Using PET-OMAD-S in UPET, we calculate the mean nearest-neighbour distance of 11 crystals that contain nickel one at a time until we find one that reaches 2.30 Å within 0.02 Å. The mean atomic mass of each candidate is known beforehand and is listed below.

```
candidate	mean atomic mass (u)
ZrTi2FeNi2 (P2_1/m)	60.0
TaNb3Ni8 (P3m1)	77.4
Ni4B3 (Pnma)	38.2
AlNi (P4/mmm)	42.8
Al3NiAg (P3m1)	49.5
Ni3PtSi4 (Cmc2_1)	60.4
InNi2Sb (Pmn2_1)	88.5
Al4Ni3Pt (Im-3m)	59.9
NiO (rock salt)	37.3
NiIrSi2 (Pmm2)	76.8
CoNiSi4 (C2/m)	38.3
```

Within crystals that contain nickel, earlier results show that a larger mean nearest-neighbour distance is mostly found together with a higher mean atomic mass, and we let this guide the choice.

The search opens with Al3NiAg, whose calculated mean nearest-neighbour distance is 2.45 Å. As the last result is too high, we pick NiO, whose mean atomic mass of 37.3 u is lower, and find 2.05 Å. By a linear estimate from the last two results, the target should lie at a mean atomic mass of about 44.9 u. The candidate left that comes nearest is AlNi, with 42.8 u, and its result is 2.48 Å. A linear estimate from the last two results places the target near a mean atomic mass of 40.5 u. Among those left, CoNiSi4 comes closest with 38.3 u, and the calculation gives 2.29 Å. That falls within the tolerance, so the search ends here with this crystal after four runs.